This section finds the pressure at which the maximum zone-centre phonon frequency without LO shift of InTe (rock salt) comes to 83.84 cm⁻¹, within 1.00 cm⁻¹, using calculations with PBE in GPAW. Calculations are available only at 0, 1, 2, 3 and 4 GPa.

The calculation at 0 GPa, the first in the series, gives 77.47 cm⁻¹.

At the first setting, which lies at the edge of the range, the value was too low. The search continues on the only side left, with 2 GPa, and the result is 90.58 cm⁻¹.

On a straight line through the last two runs, the target falls at roughly 1.0 GPa. The next run is therefore at 1 GPa, which gives 84.45 cm⁻¹.

The target is reached within the tolerance, and the search finishes here.